Ti4AlN3 (P6_3/mmc): finding the biaxial strain in the (0001) plane that gives the wanted density

At which biaxial strain in the (0001) plane does the density of Ti4AlN3 (P6_3/mmc) come to 4.814 g/cm³, within 0.010 g/cm³? We run PBEsol calculations in VASP 6.6.1 to find out. At present the workflow accepts just the settings 0, +1, +2 and +3 %.

The first run, at 0 %, gives 4.885 g/cm³. The last run leaves the value too high. It is known that stretching a crystal usually lowers its density. Accordingly, the next run takes +1 %, giving 4.815 g/cm³. This is within the tolerance, so the search ends.